### Finding the share of Bi replaced by Sb that gives PdPt3Bi8 (R-3) a chosen Poisson's ratio

Calculations with MACE-MPA-0 in MACE are used to find the share of Bi replaced by Sb at which the Poisson's ratio of PdPt3Bi8 (R-3) comes to 0.36, within 0.01. The available runs cover 12.5, 62.5, 87.5 and 100 % and nothing in between.

The search opens at 87.5 %, where the result is 0.30. To see which way the value moves after a first result that is too low, we add a run at 100 % and obtain 0.29. The last two results, joined by a straight line, suggest about 13 %. At 12.5 %, the nearest setting on offer, the value is 0.36. This lies close enough to the target to end the search.